The volume per atom of ZnHgS2 (P3m1) should come to 21.218 Å³, give or take 0.020 Å³. We vary the biaxial strain in the (10-10) plane and compute the volume per atom with PET-OMAD-S+D3(BJ) in UPET 0.3.1. The search is limited to -1, -0.5, 0, +0.5 and +1 %. Runs at other settings are not possible.

We start at 0 %. The result is 21.409 Å³. The value so far is too high. Since stretching a crystal usually gives it more volume, the next setting is −0.5 %. It gives 21.317 Å³. A linear estimate from the last two runs points to about −1.04 %. We run the nearest setting, −1 %, and get 21.227 Å³. The result meets the tolerance. We stop here.